The search covers 11 crystals of space group C222 and seeks a density of 11.073 g/cm³, within 0.200 g/cm³, using PBEsol in Quantum ESPRESSO for one candidate after another. Below, the table shows the mean atomic mass of each candidate, available beforehand.

\begin{tabular}{lr}
\hline
candidate & mean atomic mass (u) \\
\hline
Al6AsP5 & 33 \\
HfSi2GeO8 & 36 \\
W2MoGe6 & 100 \\
Li2TaNb3In2N8 & 51 \\
Hf2TiSi6 & 64 \\
Ga6AsP5 & 54 \\
Ga4Cu2AsPSe4 & 69 \\
Y2TaNbO8 & 48 \\
W2MoSi6 & 70 \\
Al2BP3 & 26 \\
ZrHfGe2O8 & 45 \\
\hline
\end{tabular}

The search relies on a trend from earlier results for crystals of space group C222: where the mean atomic mass is higher, the density is mostly higher as well. The search starts with Al2BP3, whose density comes out at 2.546 g/cm³. The result falls short of the target. The search moves to a higher mean atomic mass and takes W2MoGe6 (100 u), which gives 11.124 g/cm³. This crystal meets the target of 11.073 g/cm³, so no further candidate follows.